Calculations with PET-OMat-S, performed with UPET, are used to establish at which biaxial strain in the (0001) plane the in-plane stress of Ta3V8W (R3m) comes to -7.1 GPa within 0.6 GPa. The settings open to calculation are restricted to -2.4, -1.2, +1.2 and +2.4 %.

At -1.2 %, the first run yields -3.1 GPa. The value obtained so far is too high. Since more stretching needs more tensile stress, the next run is made at -2.4 %, which gives -7.0 GPa. Since this falls within the tolerance, the search is complete, two runs having been made.